Picking a crystal by its Debye temperature from among crystals of two elements

Among 12 crystals of two elements, I looked for a Debye temperature of 408 K to within 10 K, calculating one candidate at a time with r2SCAN+D3(BJ) in VASP 6.6.1. For every candidate, the mean atomic mass is already known:

\begin{tabular}{lrr}
\hline
candidate & structure & mean atomic mass (u) \\
\hline
AlAs & Pa-3 & 51 \\
PdTe2 & CdI2 type & 121 \\
AlAs & zinc blende & 51 \\
SrO & rock salt & 52 \\
Ga2Au & antifluorite & 112 \\
BiSb7 & R3m & 133 \\
P2O3 & Fd-3m & 22 \\
CdSe & zinc blende & 96 \\
CuBr & wurtzite & 72 \\
Mg3Sb2 & P-3m1 & 63 \\
LuIn3 & Cu3Au type & 130 \\
BAs & zinc blende & 43 \\
\hline
\end{tabular}

For crystals of two elements, earlier results show a clear tendency: a higher mean atomic mass mostly comes with a lower Debye temperature. I let this guide the choice. First up is CdSe, with a Debye temperature of 179 K. The value is too low, so the next candidate has a lower mean atomic mass: BAs, at 43 u, giving 706 K. Fitting a straight line to the last two results suggests a mean atomic mass of about 73 u. The nearest remaining candidate, CuBr with 72 u, gives 169 K. A straight line through the last two results puts the target at a mean atomic mass of about 59 u. Of the remaining candidates, Mg3Sb2 comes nearest (63 u), and it gives 258 K. Since the value is too low, I chose AlAs (zinc blende), with a mean atomic mass of 51 u, which is lower. The result is 408 K. This crystal fits the target of 408 K, and I stopped there after five runs.